# Crystals of three elements: finding a match for a target band gap

Which of these 13 crystals of three elements has a band gap of 2.0 eV, within 0.2 eV? We find out by calculating band gap for one candidate after another with TASK in GPAW 26.7.0. The atomic positions and cells were relaxed with PBEsol first. The table below gives the mean atomic mass for all candidates, known in advance.

```
candidate                  mean atomic mass (u)
YScN2 (C2/m)                              40.47
LiCoO2 (R-3m)                             24.47
NaHS (Pmc2_1)                             18.69
PbTiO3 (cubic perovskite)                 60.61
YPO4 (I4_1/amd)                           30.65
BaSnO3 (cubic perovskite)                 60.81
SrGa2As2 (P2_1/c)                         75.38
CuBS2 (I-42d)                             34.62
CaZrO3 (cubic perovskite)                 35.86
ZnGeN2 (R3m)                              41.51
ZrGe3O8 (P2/m)                            36.43
Si5Ge4Sn3 (P3m1)                          65.59
AlB3N4 (P6_3mc)                           14.43
```

Looking at earlier results for crystals of three elements, we see that a higher mean atomic mass usually comes with a smaller band gap. That tells us where to look.

1. We start with Si5Ge4Sn3, and its band gap comes out at 0.0 eV.
2. This is too low. A crystal with a lower mean atomic mass is next. This is ZnGeN2, with a mean atomic mass of 41.51 u. It gives 0.0 eV.
3. Too low. Next is LiCoO2, whose mean atomic mass is lower at 24.47 u, and it gives 1.8 eV.

So the search stops here: this crystal is the one, found after three runs.